**Adjustment of biaxial strain in the (0001) plane to reach the required minimum direct gap of CdCl2 (R-3m)**

The objective was a minimum direct gap of 3.51 eV (tolerance 0.01 eV) for CdCl2 (R-3m), adjusted through the biaxial strain in the (0001) plane. Runs were done in VASP 6.6.1 with PBE+D3(BJ). Runs were restricted to -1, 0, +1 and +2 %.

The starting point was 0 %. The result was 3.62 eV. The first value was above the target. A probe at +2 % was made next and yielded 3.38 eV. A linear estimate from the last two results put the target at about +0.9 %. The run was made at +1 %, the closest setting, and gave 3.50 eV. That value lay within the tolerance, and the search was closed.